The task is to find the pressure at which Ti (hcp) has a mean nearest-neighbour distance of 2.8131 Å, within 0.0020 Å, using PBEsol calculations in VASP. Not every setting is open to calculation. Runs can be carried out at 0, 1.5, 3 and 4.5 GPa only.

A first calculation is made at 0 GPa. It returns 2.8346 Å. It is well established that pressure usually brings the atoms closer together. Given that the current value is too high, 3 GPa is the natural next choice, and it yields 2.8125 Å. With that, the target of 2.8131 Å is met within the tolerance after two runs.